Searching crystals that contain gallium for a target minimum direct gap

Search among 14 crystals that contain gallium for a minimum direct gap of 3.4 eV within 0.1 eV, calculating one candidate at a time with LDA (VWN) in FLEUR. Before these runs, each structure was relaxed with PBEsol. Each candidate with its known mean atomic mass:

| candidate | mean atomic mass (u) |
|---|---|
| ScAl2GaN4 (P-42m) | 28 |
| Al2GaAsP2 (I-4m2) | 43 |
| Al2GaIn3N6 (Cm) | 46 |
| GaBPN (P3m1) | 31 |
| AlGaCu2O4 (P-3m1) | 36 |
| GaInAsP (R3m) | 73 |
| ScGaO3 (P6_3/mmc) | 33 |
| ScAlGa2N4 (P-42m) | 33 |
| GaAlSb2 (P-4m2) | 85 |
| AlGaO3 (R32) | 29 |
| Sc2GaN3 (P-3m1) | 34 |
| LuGa2InO6 (P-3m1) | 53 |
| AlGaO3 (R3c) | 29 |
| YGa2InO6 (R3) | 44 |

In earlier results for crystals that contain gallium, the minimum direct gap is mostly smaller when the mean atomic mass is higher. This is used to pick candidates.

Beginning with LuGa2InO6, the result is 1.8 eV.

That is too low, so the next candidate has a lower mean atomic mass: ScGaO3, with 33 u. It gives 3.0 eV.

The value lies below the target, and a candidate with a lower mean atomic mass is taken: ScAl2GaN4 (28 u), which gives 3.4 eV.

It is within tolerance, so this is the crystal sought.